**BaTiO3 (cubic perovskite): biaxial strain in the (001) plane for a specified mean nearest-neighbour distance**

Goal: a mean nearest-neighbour distance of 2.1659 Å for BaTiO3 (cubic perovskite), within 0.0010 Å, set by biaxial strain in the (001) plane. All runs are PBE calculations in ABINIT. The answer must come from runs at -1.6, -0.8, 0, +0.8 and +1.6 %, since these are the only settings that can be computed.

The search begins at +0.8 %, with a result of 2.1798 Å.

The value is too high. Since stretching a crystal usually moves its atoms apart, the next run uses −0.8 %, which gives 2.1655 Å.

This is close enough to 2.1659 Å. The search is complete.